# Crystals that contain antimony: locating a crystal with a prescribed density

To identify a crystal with a density of 3.8 g/cm³ (tolerance 0.2 g/cm³) among 11 crystals that contain antimony, PW91 calculations were run in GPAW for one candidate at a time. For all candidates, the mean atomic mass had been determined previously. The values are listed below.

```
candidate           mean atomic mass (u)
AlGaSbP (Pmm2)                     62.36
TaNbSb2 (Imm2)                    129.34
Al2InSb2As (I-4m2)                 81.20
Nb3Sb (Pm-3n)                     100.12
NiSb (NiAs type)                   90.23
LiSbS2 (P2_1/m)                    48.21
Nb6GaSb (Pm-3)                     93.61
NiSb (rock salt)                   90.23
LiSbSe2 (P2_1/m)                   71.66
InCuAuSb (P3m1)                   124.27
In4SbAs3 (P-43m)                  100.73
```

For crystals that contain antimony, previous results indicated that a higher mean atomic mass was mostly accompanied by a higher density. This trend was used to choose the next candidate.

The first candidate was Nb3Sb, for which the density came out as 9.0 g/cm³. The value was above the target. A crystal with a lower mean atomic mass, LiSbS2 at 48.21 u, was calculated next and yielded 3.7 g/cm³. This crystal was therefore the one sought, and the search ended.